I want the biaxial strain in the (0001) plane at which GaInSbP (P3m1) has an in-plane stress of 2.819 GPa, to within 0.300 GPa. The runs are PBE+D3(BJ) calculations in GPAW. Runs are possible at -2.4, -1.2, +1.2 and +2.4 % only, so I have to work with those points.

First run at -1.2 %: -1.644 GPa.

The last result is too low, and more stretching needs more tensile stress. I therefore chose +2.4 % as the next setting. Result: 2.886 GPa. Close enough to 2.819 GPa. I stop the search after two runs.